# A target shear modulus among crystals that contain germanium

Our target is a shear modulus of 28 GPa, within 4 GPa, among 13 crystals that contain germanium. The shear modulus is calculated one crystal at a time with PET-OMat-S in UPET. From earlier calculations we already know the volume per atom of each candidate:

| candidate | volume per atom (Å³) |
|---|---|
| WMoSi3Ge (Amm2) | 14.0 |
| Mg2SiGeN4 (P2_1) | 11.4 |
| Hf2Co4Si3Ge (Amm2) | 13.6 |
| Si2Ge3Sn2C (R3m) | 22.6 |
| Ni4GeS8 (F-43m) | 17.5 |
| FeNiGe2 (Pmc2_1) | 13.4 |
| Li2AlGaGe2 (F-43m) | 18.2 |
| Cr2Co2SiGe (P-6m2) | 11.8 |
| Mn2AlCo4Ge (P4/nmm) | 11.6 |
| CsGeBr2Cl (Cm) | 37.2 |
| Si9Ge3N16 (P1) | 11.2 |
| Co6SiGe2 (P-6) | 11.5 |
| Ge13C3 (Cm) | 19.1 |

Among crystals that contain germanium, a larger volume per atom mostly goes with a lower shear modulus, according to earlier results. That helps us pick the next candidate.

First up is Si9Ge3N16, with a shear modulus of 119 GPa. Since the result is above the target, we pick Ge13C3, with a larger volume per atom of 19.1 Å³. Result: 48 GPa. A linear estimate from the last two results points to a volume per atom of roughly 21.3 Å³. The closest remaining candidate is Si2Ge3Sn2C, at 22.6 Å³, which gives 16 GPa. Let's close this search. Our rule and the runs so far tell us the right crystal should sit between 19.1 Å³ and 22.6 Å³ in volume per atom. There is no remaining candidate in that interval. Of everything we computed, Si2Ge3Sn2C came closest, with 16 GPa.